In this exercise we ask at which strain along [100] under uniaxial stress the mean nearest-neighbour distance of TiCoNiSi6 (I4mm) reaches 2.3509 Å, within 0.0004 Å. We answer it with CHGNet 0.3.0 calculations in the chgnet package. Keep in mind that results can be obtained for 0, +1.5, +3 and +4.5 % only, so those are the settings we can check.

As a starting point we take 0 %, which gives 2.3553 Å. We began at one end of the range and got a value above the target. The search can only continue in one direction now. Trying +3 % gives 2.3508 Å. The result falls within the tolerance, so the search is finished after two runs. Interpolated between the calculated points, the exact value of 2.3509 Å falls near +2.93 %.